Selecting from crystals that contain hafnium by mean nearest-neighbour distance

This search asks which of 13 crystals that contain hafnium has a mean nearest-neighbour distance of 2.49 Å, within 0.02 Å. We calculate the mean nearest-neighbour distance with PBE in CP2K 2026.2, one candidate at a time. Each candidate comes with a known mean atomic mass, listed below.

| candidate | structure | mean atomic mass (u) |
|---|---|---|
| Hf2CN | C2 | 95.7 |
| Ce3HfO8 | Pm-3m | 60.6 |
| HfCoIr2Si4 | Pm | 91.8 |
| HfSi3Ge2C2 | P3m1 | 54.0 |
| HfNiSi4 | R-3m | 58.3 |
| Hf3NiSi4 | Pm | 88.3 |
| ZrHf3Nb2C3N3 | Pm | 74.2 |
| Lu2Hf2O7 | Fd-3m | 74.4 |
| Hf3CoPd2Ge3 | Amm2 | 113.9 |
| ScHfN2 | P4/nmm | 62.9 |
| HfSiSe | P4/nmm | 95.2 |
| HfSiC2 | R3m | 57.6 |
| ZrHf3Se8 | P-42m | 104.9 |

For crystals that contain hafnium, earlier results link a higher mean atomic mass to a larger mean nearest-neighbour distance in most cases, and the choice of the next candidate follows this trend.

Hf3CoPd2Ge3 comes first and gives a mean nearest-neighbour distance of 2.57 Å. Since the value is too high, we move to a lower mean atomic mass and calculate ZrHf3Se8 (104.9 u), which yields 2.67 Å. Against the rule of thumb, ZrHf3Se8 lands further from the target. The mean atomic mass alone does not decide the outcome. To bring the value down, the next candidate is Hf3NiSi4, with a lower mean atomic mass of 88.3 u. It gives 2.48 Å. Hf3NiSi4 meets the target with 2.48 Å, after three runs.